To find the strain along [010] under uniaxial stress at which Pt2TeSeS2 (C2/m) has a transverse strain of 0.38 % (within 0.09 %), calculations were run with r2SCAN+D3(BJ) using VASP 6.6.1. The settings covered by the runs are -1, -0.5, +0.5 and +1 %. No other settings can be checked with this data.

Starting at −1 %, the calculation gives 0.79 %.
The value so far is too high. Since a crystal that is stretched in one direction usually shrinks across it, the next run uses −0.5 %, which gives 0.41 %.
At −0.5 %, the value of 0.41 % is close enough to 0.38 %, and the search stops there after two runs.